Volume per atom of Ti4C3N (Pm-3m) as a function of strain along [001] under uniaxial stress

Target: a volume per atom of 9.636 Å³ (tolerance 0.010 Å³) for Ti4C3N (Pm-3m), adjusted through the strain along [001] under uniaxial stress. Method: GFN1-xTB, tblite. The computed settings are restricted to -1.5, 0, +1.5 and +3 %.

The first run, at −1.5 %, gives 9.602 Å³.

The value obtained so far is too low, and stretching a crystal usually gives it more volume. The search therefore moved to 0 %, where the result is 9.665 Å³.

The results at the neighbouring settings −1.5 % and 0 % enclose the target of 9.636 Å³, and both miss it by more than the tolerance. The closest value, 9.665 Å³, belongs to 0 %. Linear interpolation places the target near −0.7 %.